This section searches for the strain along [100] under uniaxial stress that brings the band gap of Mg2SiGeN4 (Pc) to 3.55 eV, to within 0.01 eV, using LDA calculations in Quantum ESPRESSO. Runs are possible at -2, -1, 0, +1 and +2 %, and not at any setting in between.

The first run, at 0 %, gives 3.58 eV. This lies above the target. To see which way the value moves, a second run is made at −1 %, which gives 3.60 eV. That step was in the wrong direction. The next run is at +2 %, on the opposite side, and yields 3.51 eV. A linear estimate from the last two results places the target near +0.7 %, so the next run is at +1 %, the closest setting. It gives 3.55 eV. This is close enough to the target to fall within the tolerance, and the search finishes with four runs.